Target density of Mg3Zn4CdO8 (Pm): determination of the required biaxial strain in the (001) plane

Sought is the biaxial strain in the (001) plane at which Mg3Zn4CdO8 (Pm) has a density of 4.66 g/cm³, within 0.01 g/cm³. Calculations with MACE-MPA-0+D3(BJ) in MACE 0.3.16 are used. Calculations can be carried out only at -1.5, 0, +1.5 and +3 %.

A first run is made at −1.5 %, giving 4.84 g/cm³. It is known that stretching a crystal usually lowers its density. With the current value too high, +1.5 % was therefore chosen next, and 4.71 g/cm³ was obtained. A linear estimate from the last two runs puts the target near +2.7 %. At +3 %, the closest setting available, 4.66 g/cm³ is obtained. This result lies within the tolerance of the target value, so no further runs were made.